### Finding a target minimum direct gap among crystals of three elements

Which of 9 crystals of three elements has a minimum direct gap of 4.2 eV, within 0.2 eV? The minimum direct gap is calculated with r2SCAN in GPAW, one candidate at a time. Before these calculations, the structures had been relaxed with PBE. The mean atomic mass of each candidate is already known and is listed below.

```
candidate                  mean atomic mass (u)
Rb2NiF6 (Fm-3m)                            38.2
Si2N2O (Cmc2_1)                            20.0
CuBiS2 (I-42d)                             84.2
CuInS2 (I-42d)                             60.6
RbAuSe (Cmcm)                             120.5
LiTaO3 (R3c)                               47.2
SnPbO3 (cubic perovskite)                  74.8
Mn2TeSe (P-6m2)                            79.1
Ca2SiO4 (I4/mmm)                           24.6
```

In previous results for crystals of three elements, the minimum direct gap is mostly smaller when the mean atomic mass is higher. That trend guides which candidate to try. We start with Ca2SiO4. Its minimum direct gap comes out as 5.7 eV. Above the target. Next is LiTaO3, with a mean atomic mass of 47.2 u, which is higher. The calculation gives 4.2 eV. So this crystal meets the target 4.2 eV, and no further candidates need to be checked.